Searching crystals of space group I-42d for a target band gap

Among 13 crystals of space group I-42d, which one comes to a band gap of 2.918 eV, within 0.100 eV? To find out, HSE06 calculations are run in the unnamed code, one crystal at a time. The crystal structures were relaxed beforehand with r2SCAN, a different method from the one used for these values.

Each candidate's mean atomic mass is known beforehand:

| candidate | mean atomic mass (u) |
|---|---|
| SnS2 | 61 |
| CdGeAs2 | 84 |
| Lu2GeTe | 138 |
| LiGaSe2 | 59 |
| Lu2SnTe | 149 |
| ZnSiP2 | 39 |
| LiAlSe2 | 48 |
| GaAlP2 | 40 |
| Hf2InPt2Sb | 164 |
| LiYS2 | 40 |
| ScCuS2 | 43 |
| Cd2TeSe | 108 |
| LiInS2 | 46 |

For crystals of space group I-42d, earlier results suggest that mean atomic mass and band gap move in opposite directions: a higher mean atomic mass usually means a smaller band gap. This is how the candidates are chosen. We start with Cd2TeSe. Its band gap comes out as 1.421 eV. That is below the target, so the next candidate has a lower mean atomic mass: LiInS2, at 46 u. It gives 3.275 eV. A linear estimate through the last two points gives a mean atomic mass of about 58 u. The remaining crystal closest to that is LiGaSe2, at 59 u. It comes out at 3.181 eV. A straight line through the last two results puts the target at a mean atomic mass of about 95 u. Of the crystals left, CdGeAs2 comes nearest, at 84 u, and gives 0.449 eV. From the last two results, a straight line meets the target at a mean atomic mass of roughly 61 u. Among those left, SnS2 is nearest with 61 u, and its result is 2.967 eV. This crystal is the one that was looked for, so the search stops here.